Which strain along [110] under uniaxial stress gives the wanted mean nearest-neighbour distance for GaBN2 (P-4m2)

This search looks for the strain along [110] under uniaxial stress that gives GaBN2 (P-4m2) a mean nearest-neighbour distance of 1.7025 Å. The tolerance is 0.0004 Å. Each run uses PET-MAD-S 1.6+D3(BJ) in UPET. Settings are fixed in advance. They are -1, 0, +1 and +2 %, and runs are possible at these only.

The opening run uses +2 %. It yields 1.7056 Å.
So far the result is too high. Since stretching a crystal usually moves its atoms apart, the search moves to 0 %. That run gives 1.6997 Å.
A linear estimate from the last two runs points to about +0.9 %. The closest setting that can be used is +1 %. The result there is 1.7025 Å.
Result at +1 %: 1.7025 Å. It meets the target. The search needed three runs.